# Selecting from crystals that contain tin by effective electron mass

Problem: which of the 8 crystals that contain tin has an effective electron mass of 0.093 mₑ, to within 0.010 mₑ? The effective electron mass is calculated with PBE+D3 in VASP, one candidate at a time. Before these calculations, the structures were relaxed with PBE.

We begin with the band gap of each candidate, known from earlier calculations.

```
candidate   structure  band gap (eV)
Cs2RbSn3I9      P-3m1            0.5
Ag2SnF6         P-31m            1.2
SnSiO4         Pmn2_1            1.7
Hg2SnF6         P-31m            0.5
Zn2GeSnO6          R3            1.2
Mg2GeSnO6          R3            2.4
CsRb2Sn3I9      P-3m1            0.4
Cd2GeSnO6          R3            0.7
```

Earlier results for crystals that contain tin show that those with a larger band gap mostly have a larger effective electron mass. This guides the choice. Candidate 1 is Zn2GeSnO6, with an effective electron mass of 0.187 mₑ. Above target, so the next candidate has a smaller band gap. This is Cd2GeSnO6, at 0.7 eV, giving 0.145 mₑ. Too high. We therefore take CsRb2Sn3I9, whose band gap is smaller (0.4 eV), and obtain 0.093 mₑ. That matches the target within the tolerance, and the search is complete after three runs.